To find which of 15 crystals that contain lead has a volume per atom of 15.29 Å³, within 0.60 Å³, we run PET-OMAD-S calculations in UPET 0.3.1 on one candidate at a time. The mean atomic mass of every candidate is already known:

```
candidate	structure	mean atomic mass (u)
PtPbTeSe	R3m	152
Si4GeSnPbC5	Cm	48
Ge4SnPb	P3m1	103
Ge7Pb3C2	Cm	96
SnPbTeS	P4/mmm	121
ZnPb2TeSe2	Immm	128
Ba2SnPbO6	P4/mmm	70
ZnPbAsP	P3m1	95
BePbSeS	P3m1	82
SrPb3S4	Pm-3m	105
SrTi2PbO6	I-42m	49
Pb2TeSe	C2/m	155
Nb2PbO6	P-31m	54
Ge7Pb	P3m1	89
Si2PbN4	P2_1/m	46
```

Earlier results for crystals that contain lead show that those with a higher mean atomic mass mostly have a larger volume per atom. We use this to guide the choice.

Starting with ZnPb2TeSe2, we get a volume per atom of 26.18 Å³. The result is above the target, so we move to a lower mean atomic mass. The crystal Ba2SnPbO6, at 70 u, gives 14.96 Å³. This is the crystal we were looking for.